**Screening crystals that contain cadmium by formation energy**

Using MACE-MPA-0 in MACE 0.3.16, I calculate the formation energy of 11 crystals that contain cadmium one at a time until one gives −0.95 eV/atom within 0.09 eV/atom.

For each candidate, the mean nearest-neighbour distance is available from earlier calculations:

```
candidate            mean nearest-neighbour distance (Å)
ZnCdO2 (Pmc2_1)                                   2.0554
ZrCdCu2 (Heusler)                                 2.7823
Al4CdCo (Pmma)                                    2.4693
MgZn3Cd2O6 (Cm)                                   2.0287
MgAl3GaCdO8 (R3m)                                 1.9624
Mg6ZnCdO8 (C2/m)                                  2.1324
CdBi2O6 (Pmn2_1)                                  2.1581
Zn4CdSe5 (I-4m2)                                  2.5130
Zn2Cd2Te2SeS (Pmm2)                               2.5621
CdCu2SnSe4 (I-42m)                                2.4974
BeCdSeS (P3m1)                                    2.3053
```

My choice was guided by earlier results for crystals that contain cadmium. In these, a larger mean nearest-neighbour distance mostly comes with a higher formation energy.

Starting with Zn4CdSe5, I obtain a formation energy of −0.70 eV/atom.

To bring the value down, I pick Al4CdCo, with a smaller mean nearest-neighbour distance (2.4693 Å), and get −0.18 eV/atom.

The result for Al4CdCo moved away from the target, against the rule of thumb, so the mean nearest-neighbour distance is not all that counts. I continue the search. Since the value is above the target, I choose CdBi2O6, whose mean nearest-neighbour distance is smaller at 2.1581 Å. Its result is −0.96 eV/atom.

So this crystal is the one I was looking for, found after three runs.